### Si3Ge7 (R3m): finding the biaxial strain in the (0001) plane that gives a wanted mean nearest-neighbour distance

This entry tracks a search for the biaxial strain in the (0001) plane that brings the mean nearest-neighbour distance of Si3Ge7 (R3m) to 2.381 Å, within 0.003 Å, using PBEsol calculations in GPAW. Bear in mind that we can only look at -3, -1.5, 0, +1.5 and +3 %, since those are the settings for which runs can be done here.

A first calculation at 0 % yields 2.417 Å.

The value so far is too high. Since stretching a crystal usually moves its atoms apart, the next setting to try is -1.5 %, which gives 2.400 Å.

A straight-line estimate through the last two runs lands at about -3.2 %. Since -3 % is the nearest available setting, that was run next, giving 2.381 Å.

With 2.381 Å at -3 %, the target of 2.381 Å is met. In total the search used three runs.